This section finds the number of layers that gives BN (R3m) a minimum direct gap of 4.58 eV, within 0.03 eV. All runs used PBEsol as implemented in PySCF. Structural relaxation had been done with rev-vdW-DF2 before these calculations. Only 1, 2, 3 and 5 layers are available as settings for the runs.

The run at 2 layers gives 4.41 eV. This is too low. To find the direction, we made a second run at 5 layers, which gives 3.98 eV. Since the result moved away from the target, we tried 1 layer instead. It gives 4.58 eV. This meets the target within the tolerance. The search required three runs.